Which of 8 crystals that contain arsenic has a shear modulus of 41.1 GPa, within 1.0 GPa? We calculate the shear modulus for one candidate at a time, with PET-OMAD-S in UPET. The table shows the volume per atom for each candidate. These values come from earlier calculations.

| candidate | structure | volume per atom (Å³) |
|---|---|---|
| Al2Ga2InAs4P | Cm | 23.2 |
| Y4Bi3As | Pm-3m | 28.7 |
| ZrHf3As3C | Amm2 | 17.6 |
| Ga6AsPN4 | P3m1 | 14.2 |
| Mg6BiAs3 | Cm | 22.8 |
| Al2GaInBAs5 | R3m | 22.0 |
| In8AsP7 | Cm | 25.9 |
| SrZnCdAs2 | P3m1 | 23.6 |

Among crystals that contain arsenic, a larger volume per atom mostly goes with a lower shear modulus. Earlier results show this. It guides our choice.

The first candidate is In8AsP7. Its shear modulus comes out as 25.8 GPa. The result is too low. A crystal with a smaller volume per atom should help. We choose Al2GaInBAs5, at 22.0 Å³, and get 35.3 GPa. This is too low. So we pick a crystal with a smaller volume per atom: ZrHf3As3C, with 17.6 Å³. It gives 73.2 GPa. After three runs, the search stops. The results and the search rule point to a volume per atom between 17.6 Å³ and 22.0 Å³. None of the remaining candidates lies there. The nearest value came from Al2GaInBAs5: 35.3 GPa.